### A search over the biaxial strain in the (10-10) plane for a given density of GaInSbAs (P3m1)

The exercise asked at which biaxial strain in the (10-10) plane the density of GaInSbAs (P3m1) reached 5.823 g/cm³, within 0.010 g/cm³. Calculations with LDA in GPAW 26.7.0 were used to answer it. Runs could be carried out only at -1.6, -0.8, 0, +0.8 and +1.6 %, so the search was restricted to these settings.

The first run, at 0 %, gave 5.741 g/cm³.

At this stage the value was too low. It is known that stretching a crystal usually lowers its density. The search therefore continued with -0.8 %, and the result was 5.794 g/cm³.

The linear estimate from the last two runs was about -1.24 %. The closest setting available was -1.6 %, and it gave 5.848 g/cm³.

The search stopped at the neighbouring settings -1.6 % and -0.8 %. Their results enclosed the target of 5.823 g/cm³, yet neither came within the tolerance. Of the two, -1.6 % came closer, giving 5.848 g/cm³. Interpolating in a straight line gave an estimate of about -1.23 %.